### Search over share of Ge replaced by C for a target bulk modulus of Si5Ge6Sn (Pm)

For Si5Ge6Sn (Pm), the share of Ge replaced by C is sought at which the bulk modulus equals 205.41 GPa to within 6.00 GPa. The runs were made in the unnamed code with PBEsol. The runs are limited to 0, 50, 83.3 and 100 %, and no other settings can be calculated.

A first run was made at 50 %, giving 103.40 GPa. The result is too low. Since one run does not show which way to go, a second run was made at 0 %, giving 74.65 GPa.

The next run was made on the other side, at 83.3 %, because the last step had gone the wrong way. It gave 161.24 GPa. The direction of the last step was correct, but it did not go far enough. At 100 %, further on, 203.16 GPa was obtained. The tolerance is met, so the search is ended here.